One at a time, 12 crystals of four elements are calculated with PBEsol in the unnamed plane-wave code until one gives a maximum zone-centre phonon frequency without LO shift of 845.91 cm⁻¹ within 30.00 cm⁻¹. Previously calculated values of the volume per atom for all candidates are collected in the table that follows.

```
candidate             volume per atom (Å³)
La2ScAlO6 (P-6m2)                     14.1
Bi2TeCl2O (P-4m2)                     24.5
Ca2TiSnO6 (P4/mmm)                    12.2
HfTaV2Ge2 (P4mm)                      15.4
Sb4TeSO4 (Cmmm)                       17.1
TiSi4GeN8 (Pm)                        11.3
AlGaIn2P4 (Cm)                        22.7
Ba4Zr3SnO12 (P4/mmm)                  14.5
AlGa3Bi3N (Pmm2)                      24.8
ZnPb3Te2Se2 (R3m)                     28.2
ZrTi2TaN4 (P4mm)                      10.3
Hg3TeSeS (Imm2)                       29.4
```

Guided by earlier results for crystals of four elements, in which a larger volume per atom mostly accompanies a lower maximum zone-centre phonon frequency without LO shift, the search picks candidates accordingly.

The calculation for AlGa3Bi3N comes first and returns 763.68 cm⁻¹. Next is AlGaIn2P4, whose volume per atom of 22.7 Å³ is smaller. Its result is 425.20 cm⁻¹. For AlGaIn2P4, the value departs from the target despite the guidance from volume per atom. Other factors evidently matter, and the search goes on. A smaller volume per atom is needed, and La2ScAlO6 (14.1 Å³) is calculated next, returning 856.57 cm⁻¹. This crystal is the one sought, and the search ends after three runs.